### Finding the biaxial strain in the (0001) plane that gives SiO2 (P6_222) a chosen volume per atom

The aim is to find the biaxial strain in the (0001) plane at which SiO2 (P6_222) has a volume per atom of 14.08 Å³, to within 0.01 Å³. Each trial setting is calculated with PET-OMat-S using UPET. Runs are available at 0, +0.5, +1 and +1.5 % and at no other settings.

Starting at 0 %, we get a result of 14.02 Å³. The value obtained so far is too low. Since stretching a crystal usually gives it more volume, the next run uses +1 %, which gives 14.14 Å³.

At +0.5 %, the available setting closest to the linear estimate of +0.50 % from the last two runs, the result is 14.08 Å³. With this result inside the tolerance, we stop after three runs.

For reference, the runs are listed below in the order in which they were made.

| strain (%) | volume per atom (Å³) |
|---|---|
| 0 | 14.02 |
| 1 | 14.14 |
| 0.5 | 14.08 |